Using PET-MAD-S 1.6 in UPET 0.3.1, we calculate the Debye temperature of 8 crystals that contain bromine one at a time until one lies within 5 K of 100 K. Earlier calculations give the mean nearest-neighbour distance for every candidate. These values are collected in the following table.

| candidate | mean nearest-neighbour distance (Å) |
|---|---|
| Cs4Pb4I9Br3 (Pm) | 3.29 |
| Na8Tl2Br2ClF7 (Pm) | 2.43 |
| CsRbSI3Br3 (R3m) | 2.90 |
| CsTlBr2 (P-3m1) | 3.44 |
| Rb12IBr10Cl (C2/m) | 3.54 |
| Cu2PBr (R3m) | 2.26 |
| CsSnI2Br (P4/mmm) | 3.26 |
| NaLiBrCl (R3m) | 2.71 |

For crystals that contain bromine, earlier results link a larger mean nearest-neighbour distance to a lower Debye temperature in most cases. The choice of candidates follows this rule. We start with Na8Tl2Br2ClF7 and obtain a Debye temperature of 239 K. The value is too high. Cs4Pb4I9Br3, with a larger mean nearest-neighbour distance of 3.29 Å, comes next and gives 103 K. With this result the target of 100 K is met, and the search among the crystals is complete.